**Finding the strain along [010] under uniaxial stress that gives WMo3Se2S6 (Pm) the volume per atom we want**

Suppose we want the volume per atom of WMo3Se2S6 (Pm) to be 18.485 Å³, give or take 0.010 Å³. What strain along [010] under uniaxial stress is needed? Calculations with r2SCAN+D3(BJ), using VASP, will tell us. Each calculation has to use one of the settings listed here: -1, -0.5, 0, +0.5 and +1 %.

At 0 %, the first run comes out at 18.548 Å³. So far the value is too high. Since stretching a crystal usually gives it more volume, the next setting to try is -1 %, which gives 18.432 Å³. Using a linear estimate based on the last two runs, the target should lie at about -0.54 %. We try -0.5 %, the nearest available setting, which gives 18.490 Å³. That falls within the tolerance, and the search is complete.